Our aim was to identify, among 9 crystals that contain cadmium, a crystal with a minimum direct gap of 0.48 eV to within 0.06 eV. Each candidate's minimum direct gap was calculated in turn with PBEsol in GPAW 26.7.0.

The following table lists the candidates together with their mean atomic mass, known in advance.

| candidate | mean atomic mass (u) |
|---|---|
| ZnCd2Te3 (P3m1) | 112.17 |
| BeCd4Te3Se2 (Cm) | 99.94 |
| CdSiH2O4 (Pm) | 25.81 |
| MgCd2SeS2 (I-4m2) | 65.37 |
| CdSnH2O4 (Pm) | 37.14 |
| GaCd2AgTe4 (I-42m) | 114.10 |
| HfCd2GeO6 (R3) | 57.19 |
| NaAlCd2Te4 (I-42m) | 98.15 |
| Zn5CdS6 (P3m1) | 52.64 |

The selection was guided by the trend seen earlier for crystals that contain cadmium, in which a higher mean atomic mass mostly comes with a smaller minimum direct gap. We began with MgCd2SeS2 and obtained a minimum direct gap of 1.30 eV. With the value above the target, we moved to BeCd4Te3Se2, whose mean atomic mass of 99.94 u is higher, and found 0.64 eV. A straight line through the last two results puts the target at a mean atomic mass of about 108.32 u. Of the remaining candidates, ZnCd2Te3 comes nearest with 112.17 u, and it gave 0.69 eV. The result for ZnCd2Te3 moved away from the target, contrary to the rule of thumb, so the mean atomic mass is evidently not all that counts. We continued the search from there. Since the value lay above the target, the next candidate was GaCd2AgTe4, which has a higher mean atomic mass of 114.10 u, and its calculation returned 0.46 eV. That matches the target of 0.48 eV, and the search was complete.